The question is which of 14 crystals of space group Cm has a shear modulus of 26.59 GPa, within 2.00 GPa. The shear modulus is calculated one candidate at a time with SevenNet-0 in SevenNet.

For each candidate, the volume per atom is already available from earlier calculations. These values are collected in the following table.

```
candidate      volume per atom (Å³)
Ga3InSb2P2                    26.41
HfIn2GeO7                     14.52
Sc3NiBC3                      11.60
GaIn5As5P                     27.97
MgCd4HgSeS5                   26.50
TaNb5C3N3                     11.21
In4AsP3                       27.03
Ge11C                         21.15
AlGa4P5                       20.88
MgZn5O6                       12.38
LuAlGaInO6                    11.96
CoNi2RuSi8                    13.68
Ag2HgSiTeSe2O                 25.76
Cd3Pb3Te3Se2S                 28.56
```

Within crystals of space group Cm, the volumes per atom and shear moduli from earlier results mostly move in opposite directions. A larger volume per atom thus points to a lower shear modulus. This guides which candidate is tried next. Candidate one is TaNb5C3N3. Its calculated shear modulus is 112.97 GPa. Too high, so we move to a larger volume per atom. The candidate is Cd3Pb3Te3Se2S, at 28.56 Å³. The calculation yields 14.77 GPa. From a linear estimate through the last two points, the target lies at a volume per atom of about 26.47 Å³. MgCd4HgSeS5, at 26.50 Å³, comes closest and returns 13.92 GPa. The result for MgCd4HgSeS5 moved away from the target, against the rule of thumb. So volume per atom is not all that counts. Since the result lies below the target, the next candidate has a smaller volume per atom. It is Ge11C, at 21.15 Å³, and it gives 17.23 GPa. This is too low. A crystal with a smaller volume per atom is next: AlGa4P5, with 20.88 Å³. It gives 28.26 GPa. This matches the target of 26.59 GPa within the tolerance. It is the crystal that was sought.